The aim is to find the biaxial strain in the (001) plane that brings the in-plane stress of Ga2InN3 (Cm) to 4.10 GPa, within 1.00 GPa. We answer this with PET-OMat-S in UPET 0.3.1. The available settings are limited to -3, -1.5, +1.5 and +3 %.

We start at -3 % and obtain -10.71 GPa.

So far the result is too low. From physics, more stretching needs more tensile stress. This points to -1.5 %, and the run gives -5.10 GPa.

A straight line through the last two runs reaches the target at about +1.0 %. The nearest available setting is +1.5 %, which gives 4.43 GPa.

This satisfies the tolerance, and the search concludes.